# Tuning the electron affinity of CdS (NiAs type) by thickness of a film with (11-20) faces

Question: at which thickness of a film with (11-20) faces does the electron affinity of CdS (NiAs type) reach 4.70 eV, within 0.03 eV? Answered by calculations with PBE in Quantum ESPRESSO. Restriction: the setting is limited to 3.8, 7.6, 11.5 and 15.3 Å.

Starting at 15.3 Å: 4.95 eV.

Since the first run already sat at an end of the range and came out too high, every remaining candidate lies on one side of it. Next: 11.5 Å. Result: 4.75 eV.

The step helped but fell short. Going further, to 7.6 Å, gives 4.68 eV.

This is close enough to the target, and the search ends here after three runs.